A search is made among 9 crystals of space group P3m1 for an elastic constant C33 of 198.65 GPa, within 7.00 GPa. One candidate at a time is calculated, with PET-MAD-S 1.6+D3(BJ) in UPET. Values of mean nearest-neighbour distance from earlier calculations are given for each candidate in the table below.

```
candidate    mean nearest-neighbour distance (Å)
Zn2CdHgS4                                   2.38
Sn3SeS5                                     2.59
AlTlAsP                                     2.49
Ag4I3Cl                                     2.78
GaBPN                                       1.77
Zn3CdBr2Cl6                                 2.53
MgCdHgS3                                    2.49
AsTeI                                       2.88
Zr2HfSe3S3                                  2.60
```

The choice was guided by earlier results for crystals of space group P3m1: where the mean nearest-neighbour distance is larger, the elastic constant C33 is mostly lower.

Ag4I3Cl is calculated first. Its elastic constant C33 comes out as 29.82 GPa.

Since the last value falls short of the target, a candidate with a smaller mean nearest-neighbour distance is chosen. Zn2CdHgS4 (2.38 Å) gives 125.00 GPa.

Too low. Next comes GaBPN, whose mean nearest-neighbour distance is smaller (1.77 Å). Result: 431.31 GPa.

Between 1.77 Å and 2.38 Å is where the mean nearest-neighbour distance of the wanted crystal is expected to lie, according to the results obtained and the rule followed. No untried candidate is found there, so the search is ended without a match. Of the crystals computed, Zn2CdHgS4 came closest, at 125.00 GPa. In total, three runs were made.